Find the pressure for which the maximum atomic spin moment of MnB2 (P6/mmm) is 2.046 μB, to within 0.010 μB. The maximum atomic spin moment comes from PBEsol calculations in GPAW. The available settings are 0, 5, 10, 15 and 20 GPa. There are no runs at any other setting.

The first run is at 0 GPa and gives 2.133 μB. We started at one end of the settings and landed too high. So the search continues on the only side left, with 10 GPa, giving 2.021 μB. The target is bracketed by 0 GPa and 10 GPa. The run at 5 GPa, between them, gives 2.074 μB. The results for 5 GPa and 10 GPa, two neighbouring settings, lie on either side of 2.046 μB. Neither is within the tolerance. Closest is 10 GPa, at 2.021 μB. Joining the two results with a straight line, the target is reached at about 7.6 GPa.